Reaching a wanted mean nearest-neighbour distance in Al2TeSe (single layer): a scan of the share of Se replaced by S

For Al2TeSe (single layer), the share of Se replaced by S is varied until the mean nearest-neighbour distance reaches 2.515 Å within 0.003 Å, with each run calculated by PBEsol in GPAW. At settings other than 0, 25, 50, 75 and 100 %, no runs could be done.

We start at 100 %, which gives 2.491 Å. With the first run at the limit of the range and its value too low, only the settings on the far side were left to try. 75 % came next and gave 2.497 Å. The value approached the target but did not reach it, so 50 % is tried next and gives 2.502 Å. Going in the same direction, the next run is at 25 %, since the last step was not large enough. The result is 2.517 Å. This is within the tolerance, so the search ended after four runs.

The complete set of runs, in the order in which they were made, is shown in the table below.

```
share replaced (%)	mean nearest-neighbour distance (Å)
100	2.491
75	2.497
50	2.502
25	2.517
```